There are 14 candidates, all crystals that contain niobium. The goal is a formation energy of −0.4094 eV/atom, with a tolerance of 0.1000 eV/atom. Calculations use PBEsol in VASP, one crystal at a time.

The mean atomic mass of all candidates is already at hand:

| candidate | mean atomic mass (u) |
|---|---|
| NbP (WC type) | 61.9 |
| TiNbAl2Co4 (Pmm2) | 53.8 |
| NbMo5 (P4/mmm) | 95.4 |
| TaNbCo4 (Pmma) | 84.9 |
| NbVBi2O8 (I-4m2) | 57.5 |
| Y4TaNb2SbO16 (C2) | 45.8 |
| Nb5Te4 (I4/m) | 108.3 |
| Ta3Nb3CN5 (P4mm) | 75.3 |
| Nb2VCN2 (Amm2) | 46.1 |
| LaNb2AgO7 (I-4m2) | 49.5 |
| ZrTa2NbSi4 (Pmmm) | 82.3 |
| NbCrCN (R3m) | 42.7 |
| NbW2 (I4/mmm) | 153.5 |
| TiNbWC3 (P3m1) | 60.1 |

Earlier results for crystals that contain niobium show a trend. Those with a higher mean atomic mass mostly have a higher formation energy. This guides the choice. The search starts with NbMo5. The result is −0.0603 eV/atom. The result exceeds the target. So the search moves to a lower mean atomic mass, picking TaNbCo4 (84.9 u). The result is −0.2303 eV/atom. Linear estimate for the mean atomic mass: about 73.8 u. Nearest remaining candidate: Ta3Nb3CN5, at 75.3 u. Result: −1.0943 eV/atom. Fitting a straight line to the last two points gives a mean atomic mass of about 82.9 u. ZrTa2NbSi4, at 82.3 u, is the nearest match left. It yields −0.3943 eV/atom. The result matches −0.4094 eV/atom. This crystal is the answer.